Selecting by surface energy among films with (11-20) faces

In this section I look among 9 films with (11-20) faces for one whose surface energy is 0.54 J/m², to within 0.05 J/m². Each candidate was calculated in turn with PBEsol, using the unnamed plane-wave code. From earlier calculations, the mean nearest-neighbour distance of each candidate is already known. I list these values in the following table.

| candidate | crystal structure | film | mean nearest-neighbour distance (Å) |
|---|---|---|---|
| NiTe(11-20) | NiAs type | 7.9 Å | 2.5078 |
| ScCu2N2Cl(11-20) | P-6m2 | 4.8 Å | 1.9668 |
| Al2In3As5(11-20) | R3m | 4.2 Å | 2.4954 |
| PtTeSe(11-20) | P3m1 | 7.8 Å | 2.5087 |
| AlB2AsP2(11-20) | P3m1 | 10.0 Å | 2.0525 |
| SiGe2Pb(11-20) | P3m1 | 8.3 Å | 2.4693 |
| SiC(11-20) | R-3m | 10.8 Å | 1.6963 |
| In5Sb2P3(11-20) | R3m | 6.5 Å | 2.6184 |
| HfSiC2(11-20) | R3m | 6.6 Å | 1.9144 |

In earlier results for films with (11-20) faces, the mean nearest-neighbour distance and the surface energy have mostly moved in opposite directions, a larger mean nearest-neighbour distance going with a lower surface energy. I follow this trend in picking the next candidate.

A first calculation, for SiGe2Pb(11-20), gives 0.68 J/m².

This is too high, so I turned to a crystal with a larger mean nearest-neighbour distance: PtTeSe(11-20), whose mean nearest-neighbour distance is 2.5087 Å. It gives 1.00 J/m².

With PtTeSe(11-20) the value went the wrong way, against the expected tendency. Clearly the mean nearest-neighbour distance does not settle the matter alone, and the search goes on. As the value is too high, I went on to In5Sb2P3(11-20), whose mean nearest-neighbour distance of 2.6184 Å is larger. The calculation gives 0.53 J/m².

With this, I have found the crystal sought. The search took three runs.